### A search over biaxial strain in the (110) plane for a chosen density of ScIr2 (cubic Laves)

This search concerned the biaxial strain in the (110) plane needed for ScIr2 (cubic Laves) to reach a density of 13.786 g/cm³, within 0.020 g/cm³. The density was calculated with PBE, using VASP 6.6.1. Only the settings -0.8, 0, +0.8 and +1.6 % were available for the runs.

At 0 %, the first run gave 14.042 g/cm³. Because stretching a crystal usually lowers its density, and the value obtained so far was too high, the appropriate next setting was +1.6 %. It gave 13.772 g/cm³. The result lay within the tolerance of the target, so the search for 13.786 g/cm³ was complete after two runs. Interpolating between the runs, exactly 13.786 g/cm³ would have been reached at about +1.517 %.